**The density of WGe2 (I4/mmm) as we varied the pressure**

We wanted to find the pressure at which WGe2 (I4/mmm) had a density of 12.37 g/cm³, give or take 0.01 g/cm³. For that we ran r2SCAN in GPAW 26.7.0. Only the settings 0, 1.5, 3 and 4.5 GPa are admissible for the calculations.

The first run, at 0 GPa, gave 12.10 g/cm³.

At this point the value was too low. We knew that pressure raises the density, so we moved to 1.5 GPa, which gave 12.19 g/cm³.

The linear estimate from the last two runs put the target at about 4.5 GPa, so we went to 4.5 GPa, the nearest available setting. That gave 12.37 g/cm³.

This was close enough to 12.37 g/cm³, so no further runs were needed.